# The strain along [100] under uniaxial stress at which GaAlAs2 (P-4m2) reaches a given mean nearest-neighbour distance

For GaAlAs2 (P-4m2), the question is which strain along [100] under uniaxial stress brings the mean nearest-neighbour distance to 2.4370 Å, within 0.0003 Å. Runs with LDA in CP2K settle it. Calculations are available only at the following settings: -1, -0.5, 0, +0.5 and +1 %.

The first run, at -0.5 %, gives 2.4324 Å. The value so far is too low. Since stretching a crystal usually moves its atoms apart, the next setting lies on the side that corrects this, and it is 0 %. It gives 2.4352 Å. Drawing a straight line through the last two results, we expect the target at about +0.32 %. The closest setting we can use is +0.5 %. It gives 2.4364 Å. Continuing in the same direction to +1 %, since the last step fell short, we find 2.4372 Å. With this result inside the tolerance, the search is complete. It took four runs.